# Biaxial strain in the (001) plane needed for a target density in FeNiPt2 (P4/mmm)

Target: a density of 15.311 g/cm³ for FeNiPt2 (P4/mmm), within 0.020 g/cm³. Setting varied: biaxial strain in the (001) plane. Method: r2SCAN in the unnamed code. The data set covers -1.5, -0.75, 0, +0.75 and +1.5 % and no other settings.

We start at 0 %. This gives 15.494 g/cm³. The value so far is too high. Since stretching a crystal usually lowers its density, the next run uses +1.5 %. It gives 15.306 g/cm³. That is within the tolerance. In total the search took two runs.